Sought: which of 10 crystals of space group R-3m that contain oxygen has a bulk modulus of 78.00 GPa, within 4.00 GPa. The bulk modulus is calculated with MACE-MPA-0 in MACE, one candidate at a time. The candidates and their formation energy, taken from earlier calculations:

| candidate | formation energy (eV/atom) |
|---|---|
| AlGaAg2O4 | -1.7268 |
| AlIn3Cd2O8 | -1.8242 |
| Zn2Al3GaO8 | -2.5587 |
| LaCdPO | -1.8839 |
| LaMgPO | -2.1112 |
| LiPO2 | -1.1307 |
| MgZn4O5 | -1.7128 |
| Mg6CdO7 | -2.5702 |
| CsBiO2 | -1.3509 |
| LiSbO2 | -1.4041 |

Among crystals of space group R-3m that contain oxygen, a higher formation energy has mostly gone with a lower bulk modulus in earlier results. The choice is guided by this.

For Mg6CdO7, taken first, the bulk modulus is 146.42 GPa. Since the last value exceeds the target, a candidate with a higher formation energy is chosen. AlIn3Cd2O8 (-1.8242 eV/atom) gives 132.77 GPa. The value lies above the target. A higher formation energy is therefore sought, and LiPO2, at -1.1307 eV/atom, gives 76.04 GPa. This crystal meets the target. The search was completed in three runs.